**A search among crystals of three elements for a given transverse speed of sound**

The search covers 10 crystals of three elements, with a target transverse speed of sound of 2.76 km/s and a tolerance of 0.09 km/s. The transverse speed of sound of one candidate at a time is calculated with PET-OMat-S in UPET. Previously calculated values of mean nearest-neighbour distance are as follows.

<table>
<tr><th>candidate</th><th>mean nearest-neighbour distance (Å)</th></tr>
<tr><td>ScInN2 (P4/mmm)</td><td>2.30</td></tr>
<tr><td>CoNiCu (Imm2)</td><td>2.49</td></tr>
<tr><td>KCuH3 (cubic perovskite)</td><td>2.02</td></tr>
<tr><td>VSn3S8 (R-3m)</td><td>2.49</td></tr>
<tr><td>MgMnS2 (P-4m2)</td><td>2.44</td></tr>
<tr><td>Zr5TiN6 (Pmmm)</td><td>2.25</td></tr>
<tr><td>ScIn2N3 (P-3m1)</td><td>2.31</td></tr>
<tr><td>LaCe2Ir9 (R3m)</td><td>2.76</td></tr>
<tr><td>AgHgPd2 (C2/m)</td><td>2.85</td></tr>
<tr><td>Ta2W4Mo (R-3m)</td><td>2.74</td></tr>
</table>

Earlier results for crystals of three elements show that a larger mean nearest-neighbour distance mostly comes with a lower transverse speed of sound. This trend guides the choice of candidates.

First, Zr5TiN6 is calculated. Its transverse speed of sound is 4.34 km/s. The result is too high. The next candidate, LaCe2Ir9, has a larger mean nearest-neighbour distance (2.76 Å) and gives 1.90 km/s. Since the value falls short of the target, a crystal with a smaller mean nearest-neighbour distance is chosen next. This is VSn3S8, at 2.49 Å, which gives 2.44 km/s. A linear estimate based on the last two results points to a mean nearest-neighbour distance of about 2.33 Å, and ScIn2N3, the nearest remaining candidate at 2.31 Å, yields 3.70 km/s. The linear estimate from the last two results is a mean nearest-neighbour distance of about 2.44 Å. MgMnS2, with 2.44 Å, is the nearest remaining candidate. Its result is 2.66 km/s. The search ends without a match. From the results so far and the rule that guided the search, the wanted crystal should have a mean nearest-neighbour distance between 2.31 Å and 2.44 Å, but none of the untried candidates lies in that interval. The closest result was that of MgMnS2, at 2.66 km/s.